At which pressure does the band gap of ScGaN2 (P3m1) come to 2.191 eV, within 0.007 eV? Calculations with PBEsol, performed in VASP 6.6.1, are used to answer this. Calculations are available only at the following settings: 0, 1.5, 3 and 6 GPa.

The first run, at 0 GPa, gives 2.153 eV. The opening run was placed at the end of the range and returned a value below the target. This leaves candidate settings on one side only. The run at 3 GPa follows and yields 2.227 eV. Using a linear estimate from the last two runs, the target lies at about 1.5 GPa. The nearest available setting, 1.5 GPa, gives 2.191 eV. The result agrees with the target of 2.191 eV within the tolerance, so no further runs are needed.